Locating the biaxial strain in its plane at which SiGeSn2Se8 (single layer) attains a prescribed electron affinity

Calculations with HSE06 in VASP 6.6.1 are used to determine the biaxial strain in its plane at which SiGeSn2Se8 (single layer) attains an electron affinity of 5.637 eV, to within 0.010 eV. The crystal structures used here had been relaxed beforehand with PBE. Only the settings 0, +1.2, +2.4 and +4.8 % are open to calculation, which means that the value in question has to be located within this fixed set.

The search opens with a run at 0 %, which gives 5.555 eV.

Since the first run used a boundary setting and fell short of the target, there was no choice about the direction in which to proceed. The following run, with +2.4 %, gave 5.702 eV.

On a linear estimate based on the last two runs the target lies at roughly +1.3 %. Of the settings available, +1.2 % comes closest, and there the result is 5.631 eV.

With this value inside the tolerance, the search comes to an end.